We search 10 crystals that contain germanium for a crystal whose mean nearest-neighbour distance is 2.5102 Å to within 0.0400 Å. Each candidate is calculated separately with CHGNet 0.3.0, using the chgnet package. The table gives the known mean atomic mass of every candidate.

\begin{tabular}{lr}
\hline
candidate & mean atomic mass (u) \\
\hline
GeO2 (P3\_221) & 35 \\
Si3Ge5 (Amm2) & 56 \\
YTaGe2O8 (I-4m2) & 45 \\
ZnCu2GeTe4 (I-42m) & 97 \\
CaTi2GeO6 (Fm-3m) & 30 \\
SiGeO4 (I4\_1md) & 27 \\
FeGe2 (I4/mcm) & 67 \\
GeSe (rock salt) & 76 \\
CeCu2SiGe (I4mm) & 74 \\
MnPd2Ge (Heusler) & 85 \\
\hline
\end{tabular}

The choice is guided by earlier results for crystals that contain germanium, in which a higher mean atomic mass mostly goes with a larger mean nearest-neighbour distance.

1. The first candidate is ZnCu2GeTe4, and its mean nearest-neighbour distance comes out as 2.6072 Å.
2. The value is too high. MnPd2Ge, whose mean atomic mass is lower at 85 u, comes next and gives 2.7034 Å.
3. The result for MnPd2Ge moved away from the target, against the rule of thumb, so the mean atomic mass is not the only factor. We continue the search. Since the result is above the target, the next candidate should have a lower mean atomic mass. We choose CeCu2SiGe (74 u), which gives 2.5537 Å.
4. We next take FeGe2, whose mean atomic mass of 67 u is closest to the linear estimate of 71 u from the last two results. It gives 2.5364 Å.

This crystal meets the target within the tolerance, and no further candidates need to be checked.